Using VASP with r2SCAN, we search for the strain along [100] under uniaxial stress at which the volume per atom of FeNi (P4/mmm) equals 11.215 Å³ to within 0.020 Å³. The settings open to us are limited to -3, -1.5, 0, +1.5 and +3 %, so only these can be considered.

At -1.5 %, the first calculation yields 11.073 Å³. The result is too low. Physics helps with the next choice here: stretching a crystal usually gives it more volume. Following this, we move to 0 %, which gives 11.151 Å³. If we draw a straight line through the last two results, it meets the target near +1.2 %. We therefore run at +1.5 %, the closest available setting, and obtain 11.221 Å³. This value is close enough to the target, so the search is finished.

All runs described above are summarised in the next table, in the order in which they were made.

| strain (%) | volume per atom (Å³) |
|---|---|
| -1.5 | 11.073 |
| 0 | 11.151 |
| 1.5 | 11.221 |